**Biaxial strain in the (0001) plane needed for a chosen minimum direct gap in AlGaInN3 (P3m1)**

This search uses GLLB-SC in GPAW to find out at which biaxial strain in the (0001) plane the minimum direct gap of AlGaInN3 (P3m1) comes to 1.62 eV, within 0.01 eV. The geometries come from an earlier relaxation with PBEsol. The available settings are limited to -1.5, -0.75, 0, +0.75 and +1.5 %.

The first run, at -1.5 %, gives 1.55 eV. Run one used an extreme setting, and its value was too low. That leaves settings on one side only, and 0 % comes next, giving 1.67 eV.

A straight line through the last two runs reaches the target at about -0.62 %. The nearest available setting is -0.75 %, which gives 1.62 eV. Close enough to 1.62 eV, so no further runs are needed.